This entry records a search for the biaxial strain in the (001) plane at which Al3Ga2InAs6 (Cm) has a mean nearest-neighbour distance of 2.464 Å, to within 0.001 Å. All runs use PBEsol in GPAW. No settings other than -1.5, -1, -0.5 and 0 % could be computed in this series.

A first calculation was made at −1.5 %. It gave 2.451 Å. Since the value so far is too low and stretching a crystal usually moves its atoms apart, the search continued with −1 %. This run gave 2.458 Å.

The last two results, joined by a straight line, indicate roughly −0.57 %. At −0.5 %, the closest setting, the result was 2.464 Å. The result agrees with the target of 2.464 Å within the tolerance, so no further runs are needed. The search took three runs.

A complete record of the runs, arranged in the order in which they were performed, is given below.

| strain (%) | mean nearest-neighbour distance (Å) |
|---|---|
| −1.5 | 2.451 |
| −1 | 2.458 |
| −0.5 | 2.464 |